Question: at which biaxial strain in the (0001) plane does the volume per atom of Zn3Pt3Sn2 (P-6m2) reach 17.0 Å³, within 0.1 Å³? Calculations with PET-OMat-S in UPET 0.3.1 answer it. Runs are possible only at -1.5, 0, +1.5 and +3 %.

A run at 0 % opens the search with 17.3 Å³.
The current result is too high. It is known that stretching a crystal usually gives it more volume. This points to -1.5 %, which gives 17.0 Å³.
With 17.0 Å³ at -1.5 %, the search ends after two runs.